The task is to tune the biaxial strain in the (0001) plane for Li2TaNbO6 (R-3) until its in-plane stress is −2.2 GPa, give or take 0.5 GPa. Each run is a PBEsol calculation in VASP. The setting is limited to a fixed set. It can take -2, -1, +1 and +2 %, and nothing in between.

We start at +1 %. The result is 2.4 GPa. So far the value is too high. Physics helps here: more stretching needs more tensile stress. The next run therefore uses −1 % and gives −2.5 GPa.

Close enough. The search stops after two runs. Interpolated between runs: −2.2 GPa at about −0.88 %.